Using PBE in CP2K 2026.2, we compute the mean nearest-neighbour distance of 9 crystals of space group R-3c that contain oxygen one by one until a candidate reaches 1.541 Å within 0.020 Å.

For every candidate, the mean atomic mass is already known and appears in the table below.

| candidate | mean atomic mass (u) |
|---|---|
| FeBO3 | 22.93 |
| Al2O3 | 20.39 |
| NaSr3BiO6 | 53.71 |
| LaScO3 | 46.37 |
| NbCuO3 | 40.89 |
| MgOsO3 | 52.51 |
| ZnWO3 | 59.44 |
| InBO3 | 34.73 |
| LuBO3 | 46.76 |

Among crystals of space group R-3c that contain oxygen, earlier results indicate that the mean atomic mass and the mean nearest-neighbour distance mostly rise together, with a higher mean atomic mass pointing to a larger mean nearest-neighbour distance. This guides the search.

1. For LaScO3, the first candidate, the calculation gives 2.161 Å.
2. To bring the value down, we move to FeBO3, which has a lower mean atomic mass (22.93 u). Its result is 1.526 Å.

The value matches the target of 1.541 Å within the tolerance, so this crystal ends the search after two runs.